Among 12 crystals of space group I-4m2, we look for a minimum optical phonon frequency of 152 cm⁻¹, within 4 cm⁻¹, and run PET-OMat-S in UPET on one candidate at a time. Each candidate already has a calculated bulk modulus, shown in the table.

```
candidate   bulk modulus (GPa)
ZrCoRuSi2                  177
FeCoNi2                    179
CaGaCuP2                    63
Ga7SbAs6                    57
Zn2CdSe2S                   54
MgZn2Se3                    52
Ti2V2CN                    155
Al2InSb2As                  49
MgHg4S5                     50
CaMgTa2N4                  216
HfFePdSi2                  176
ZrMnC                      134
```

Among crystals of space group I-4m2, a higher bulk modulus mostly goes with a higher minimum optical phonon frequency, according to earlier results. The search uses this to pick the next candidate. The first candidate is CaGaCuP2, and its minimum optical phonon frequency comes out as 93 cm⁻¹. The value falls short, so we move to ZrMnC, with a higher bulk modulus of 134 GPa. It returns 150 cm⁻¹. This crystal meets 152 cm⁻¹, and the search concludes.